At which share of Ga replaced by B does the lattice parameter c of GaP (wurtzite) reach 5.7645 Å, within 0.0500 Å? PET-MAD-S 1.6 calculations in UPET answer this. Calculations are available only at the following settings: 0, 33.3, 50, 83.3 and 100 %.

The run at 83.3 % comes first and gives 5.4684 Å. Since the value is too low and its trend unknown, a second run is made at 100 %. It yields 5.2980 Å. By a linear estimate, the target lies at about 54 %. The next run uses the nearest available setting, 50 %, and gives 5.7896 Å. The value falls inside the tolerance around the target, 5.7645 Å, and the search ends.

The following table gives every run in order of execution.

```
share replaced (%)   c (Å)
83.3                5.4684
100                 5.2980
50                  5.7896
```